For Cs2HfI6 (Fm-3m), we searched for the biaxial strain in the (110) plane that brings the density to 5.009 g/cm³, allowing a deviation of 0.010 g/cm³, using PBEsol as implemented in the unnamed plane-wave code. Runs are available at 0, +1, +2 and +3 % and at no other settings.

The first run, at +1 %, gives 5.161 g/cm³. The value so far is too high. Since stretching a crystal usually lowers its density, the next run moved to +2 %, which gave 5.084 g/cm³.

From a straight line through the last pair of results, the target should be reached near +3.0 %. The nearest setting available to us is +3 %, and it yields 5.005 g/cm³. The result falls within the tolerance, so this setting is the one we keep.

The runs are gathered below, in the same order in which they were performed.

| strain (%) | density (g/cm³) |
|---|---|
| 1 | 5.161 |
| 2 | 5.084 |
| 3 | 5.005 |